## Selecting from crystals that contain cadmium by bulk modulus

Among 9 crystals that contain cadmium, we look for a bulk modulus of 50.5 GPa, allowing a tolerance of 0.4 GPa. The bulk modulus is computed with PET-OMAD-S in UPET 0.3.1, one candidate at a time. The mean nearest-neighbour distance of each candidate is known from earlier calculations and is listed in the following table.

| candidate | mean nearest-neighbour distance (Å) |
|---|---|
| ZnCd3TeSe3 (P3m1) | 2.587 |
| ZnCd3SeS3 (Cm) | 2.442 |
| MgCd2S3 (P3m1) | 2.483 |
| CdSnAsP (R3m) | 2.561 |
| CdTe (NiAs type) | 3.015 |
| Cd4Te3S (P-43m) | 2.655 |
| GaCd3N (Pm-3m) | 2.458 |
| Zn3CdTe2S2 (Cmm2) | 2.451 |
| CdCu2SnSe4 (Ama2) | 2.429 |

In crystals that contain cadmium, as earlier results show, those with a larger mean nearest-neighbour distance mostly have a lower bulk modulus. The search is directed accordingly. For MgCd2S3, the first candidate, the bulk modulus comes out as 58.3 GPa. Because this is too high, the search moves to Cd4Te3S, a crystal with a larger mean nearest-neighbour distance of 2.655 Å. Its result is 43.2 GPa. From the last two results, a linear estimate suggests a mean nearest-neighbour distance of about 2.572 Å. We therefore calculate CdSnAsP, whose mean nearest-neighbour distance of 2.561 Å is the closest left, and obtain 55.8 GPa. A straight line through the last two results puts the target at a mean nearest-neighbour distance of about 2.601 Å. Of the crystals left, ZnCd3TeSe3 comes nearest, with 2.587 Å, and gives 50.5 GPa. ZnCd3TeSe3 meets the target with 50.5 GPa, after four runs.